The aim is to find the biaxial strain in the (0001) plane at which the Fermi velocity of LiAu2 (CdI2 type) reaches 11.643 ×10⁵ m/s, within 0.020 ×10⁵ m/s. Calculations with LDA in Quantum ESPRESSO are used to answer this. The crystal structures had been relaxed with PBEsol before these calculations. The choice is limited to 0, +1.2, +2.4 and +3.6 %, because runs were possible only at these settings.

At 0 %, the first calculation gives 11.891 ×10⁵ m/s.

With the first run at the limit of the range and its value too high, only the settings on the far side were left to try. +2.4 % came next and gave 11.642 ×10⁵ m/s.

This is within the tolerance, so the search ended after two runs.